Searching over strain along [001] under uniaxial stress for a target mean nearest-neighbour distance in SrZrTiPbO6 (P4mm)

I looked for the strain along [001] under uniaxial stress at which SrZrTiPbO6 (P4mm) has a mean nearest-neighbour distance of 2.078 Å, allowing 0.001 Å either way, and used PBEsol in VASP for every run. Runs can be done at -3, -1.5, 0, +1.5 and +3 % and at no other setting.

The first run, at -3 %, gave 2.089 Å. Starting from the extreme setting gave a result above the target, so there was only one direction left to go. I moved to -1.5 %, and the result was 2.086 Å. A linear estimate from the last two runs points to about +2.5 %. I used +3 %, the closest available setting, and it gave 2.073 Å. Following a straight line through the last two runs leads to about +1.3 %. The nearest available setting, +1.5 %, gave 2.078 Å. Since this lies within the tolerance, no further runs were needed. The search took four runs in total.